In this example we had 11 crystals that contain arsenic and wanted to find one with a band gap of 1.206 eV, within 0.050 eV. We calculated the band gap with HSE03 in VASP, one candidate at a time. As a first step, done beforehand, the crystal structures had been relaxed with PBE.

We already had the mean atomic mass of all candidates, as shown in the table below.

```
candidate    structure  mean atomic mass (u)
Al2SbAs          P-4m2                    63
AlIn2As3         I-4m2                    80
AlGaInAs3         P3m1                    73
AlBSbAs            R3m                    59
Al3GaB2AsP5         Cm                    34
Al3Sb2As          P3m1                    67
AlIn3As4         P-43m                    84
AlAsO4          P3_121                    28
AlBAs2            P3m1                    47
Al12Sb3As8P         Cm                    55
In2AsP             R3m                    84
```

Among crystals that contain arsenic, a higher mean atomic mass had mostly gone together with a smaller band gap in earlier results. This pattern helped us decide which candidate to try.

The search started with In2AsP. The calculation gave 0.472 eV.

The result was below the target. We therefore picked AlGaInAs3, with a lower mean atomic mass of 73 u, and got 0.619 eV.

The last two results defined a straight line, which met the target at a mean atomic mass of about 29 u. We chose AlAsO4 (28 u) as the closest match and obtained 5.428 eV.

A straight line through the last two results put the target at a mean atomic mass of about 68 u. Of the candidates left, Al3Sb2As came nearest (67 u), and it gave 0.666 eV.

A straight line through the last two results gave about 63 u for the mean atomic mass we needed. The closest candidate still available was Al2SbAs, at 63 u, and it gave 1.177 eV.

That was close enough, and we had found the crystal we were after.